## The formation energy of crystals of space group P-3m1 that contain silicon and a search for a target value

There are 10 crystals of space group P-3m1 that contain silicon to choose from. The aim is a formation energy of −0.59 eV/atom, within 0.07 eV/atom. Candidates are calculated one after the other with SevenNet-0 in SevenNet.

Earlier calculations give the mean nearest-neighbour distance of each candidate. The table lists them.

| candidate | mean nearest-neighbour distance (Å) |
|---|---|
| SiGeO4 | 1.6560 |
| TiSi2O6 | 1.8824 |
| Ni3IrSi2 | 2.3731 |
| K2Si2Ge2O7 | 1.8843 |
| Ca2SiO4 | 1.8122 |
| Co2NiSi6 | 2.3081 |
| Co2PdSi6 | 2.2974 |
| Co2PtSi6 | 2.3042 |
| HfMnIn2Si2 | 2.8426 |
| Ni3PdSi2 | 2.3795 |

Among crystals of space group P-3m1 that contain silicon, a larger mean nearest-neighbour distance mostly goes with a higher formation energy. Earlier results show this. We use it to choose the next candidate.

We start with Ca2SiO4. The calculation gives −2.98 eV/atom.

Since the result is too low, the next candidate has a larger mean nearest-neighbour distance. It is HfMnIn2Si2, whose mean nearest-neighbour distance is 2.8426 Å. The calculation gives 0.11 eV/atom.

The value is too high. We therefore choose a crystal with a smaller mean nearest-neighbour distance. That crystal is Ni3PdSi2, with 2.3795 Å. It gives −0.55 eV/atom.

The value meets the target of −0.59 eV/atom. The search ends with this crystal.